# Determination of the number of layers at which MoSe2 (P6_3/mmc) reaches a target ionisation energy

The question is at which number of layers the ionisation energy of MoSe2 (P6_3/mmc) equals 5.271 eV, to within 0.010 eV. It is answered by rev-vdW-DF2 calculations carried out in VASP 6.6.1. Runs are available only at the following settings: 1, 2, 3 and 4 layers.

The first run is made at 2 layers and gives 5.354 eV. This is above the target. One run does not show in which direction to move, so a second run is made at 4 layers. It gives 5.244 eV. Bracket: 2 layers to 4 layers. Next setting: 3 layers. Result: 5.273 eV. This meets the target within the tolerance, which concludes the search.